Screening crystals of space group Amm2 for a target Debye temperature

This search aims to find which of 12 crystals of space group Amm2 reaches a Debye temperature of 715 K, to within 20 K. The calculations use PET-OMat-S in UPET 0.3.1, one crystal after another.

The following table gives the known mean atomic mass for every candidate.

```
candidate    mean atomic mass (u)
Fe5Co3NiPt                  70.98
FeCoB                       41.86
Ni3Pd2IrSi3                 73.93
Ta2Nb3CN4                   70.87
Cd3HgTeSeS2                101.06
YIrC2                       76.29
ZrHf3CN                    108.79
Co5RuW2                     95.43
TiNb2CN2                    45.62
MnWSi2                      73.74
La2Zn6Ge2Sn                 84.92
Sr4In2PN                    78.14
```

Past results for crystals of space group Amm2 suggest that a higher mean atomic mass mostly comes with a lower Debye temperature. The search leans on that tendency when picking candidates.

1. For Sr4In2PN, the first crystal tried, the result is 193 K.
2. That is too low, so the next candidate should have a lower mean atomic mass: TiNb2CN2, with 45.62 u. It gives 728 K.

This result is close enough to the target of 715 K, which makes this crystal the one sought.